The question is which share of In replaced by Ga brings the density of InN (zinc blende) to 6.170 g/cm³, within 0.040 g/cm³. It is answered with PET-OMat-S in UPET 0.3.1. Values are available at 0, 25, 50, 75 and 100 %. Other settings have no entries.

First run: at 50 %, 6.388 g/cm³. This is above the target, and the direction is not yet known. The next run is at 25 % and gives 6.544 g/cm³. A linear estimate from the last two runs gives about 85 %. We run at the nearest setting, 75 %, and get 6.176 g/cm³. This is within the tolerance. The search ends here.